I search for the strain along [100] under uniaxial stress that brings the band gap of SiGeO4 (Cmmm) to 2.841 eV ± 0.007 eV, calculating with PBEsol in CP2K. I used structures that had already been relaxed with r2SCAN. The settings I can compute are limited to 0, +1, +2 and +3 %.

Run one, at +2 %: 2.883 eV. That is too high, and one run does not show which way to go, so I try 0 %. It gives 2.980 eV. A linear estimate from the two latest runs gives about +2.9 %. The closest setting I can use is +3 %. It gives 2.839 eV. This result lies within the tolerance of the target, and I stop after three runs.